## Finding a target elastic constant C12 among crystals of space group P-3m1

Among 10 crystals of space group P-3m1, we look for an elastic constant C12 of 252 GPa, to within 7 GPa, running MACE-MPA-0 in MACE 0.3.16 for one candidate after another.

Earlier calculations give the mean nearest-neighbour distance of each candidate:

```
candidate    mean nearest-neighbour distance (Å)
In2AgAu2                                   2.832
CaSi2Ge2                                   2.601
NbAlTe2                                    2.899
TaMoC2                                     2.233
Ta3Cu2                                     2.590
PtSn3Te8                                   2.863
ZrTa2B3                                    2.329
MnPtTe2                                    2.840
CoCu2Pd3Sn6                                2.657
Cd3Se2S                                    2.821
```

For crystals of space group P-3m1, a larger mean nearest-neighbour distance has mostly gone with a lower elastic constant C12 in earlier results. The choice is guided by that.

Starting with Cd3Se2S gives 43 GPa. That is too low, so a crystal with a smaller mean nearest-neighbour distance is next: TaMoC2, whose mean nearest-neighbour distance is 2.233 Å. It gives 253 GPa. This crystal is the one sought, matching 252 GPa. The search ends after two runs.